At which biaxial strain in the (10-10) plane does ZnS (P6_3mc) have a density of 4.188 g/cm³, within 0.010 g/cm³? To be answered by Stillinger-Weber calculations in LAMMPS. Runs are available only at -3, -1.5, 0, +1.5 and +3 %.

Run 1, at +3 %: 3.986 g/cm³. The result is too low, and stretching a crystal usually lowers its density. That points to 0 %, which was run next and gives 4.097 g/cm³. A line through the last two results gives about -2.5 %. Nearest setting is -3 %, result 4.185 g/cm³. That meets the tolerance. No further runs needed.